### Finding the share of Se replaced by S that gives WMoSe4 (single layer) a chosen lattice parameter a

At which share of Se replaced by S does the lattice parameter a of WMoSe4 (single layer) come to 3.26 Å, within 0.01 Å? We determine this with r2SCAN in GPAW. Only the settings 0, 37.5, 62.5, 75 and 100 % are open to calculation.

Our first run uses 75 % and returns 3.22 Å. Since the result is too low and one run does not fix the direction, a second run follows at 100 %. It gives 3.18 Å. We reverse direction and run at 62.5 %, since the last step leads away from the target. This yields 3.23 Å. From a linear estimate through the last two runs, the target lies at about 40 %. The closest setting we can use is 37.5 %, which gives 3.26 Å. The result meets the target within the tolerance, and the search stops after four runs.